Screening ionisation energies of films with (110) faces

Using PBEsol in VASP 6.6.1, candidates from 9 films with (110) faces are calculated one after the other until one has an ionisation energy within 0.07 eV of 5.13 eV.

The table below collects the band gap of each candidate, known from previous calculations.

```
candidate	crystal structure	film	band gap (eV)
Ga2InAs3(110)	Cmc2_1	4.0 Å	1.9
Sc4InN5(110)	I4/mmm	4.5 Å	1.1
CdGeAs2(110)	I-42d	4.2 Å	1.0
In2O3(110)	C2/m	6.4 Å	1.3
GaCuTe2(110)	I-42d	6.4 Å	0.2
HfSnO4(110)	I4_1md	9.6 Å	2.4
ZnTe(110)	zinc blende	12.9 Å	1.7
Cd2TeSe(110)	–	9 Å, Se at the surface	1.2
Cd3TeSe2(110)	Cmc2_1	4.3 Å	2.2
```

For films with (110) faces, past results show a larger band gap usually together with a higher ionisation energy. Candidates are picked accordingly.

A first calculation on Cd3TeSe2(110) returns 5.81 eV. Above target, so the next pick is Ga2InAs3(110), whose band gap, 1.9 eV, is smaller. Result: 5.46 eV. The two most recent results, joined by a straight line, point to a band gap of roughly 1.6 eV. ZnTe(110), with 1.7 eV, is the nearest remaining candidate, and its calculation gave 5.13 eV. Found it. This crystal meets the tolerance after three runs.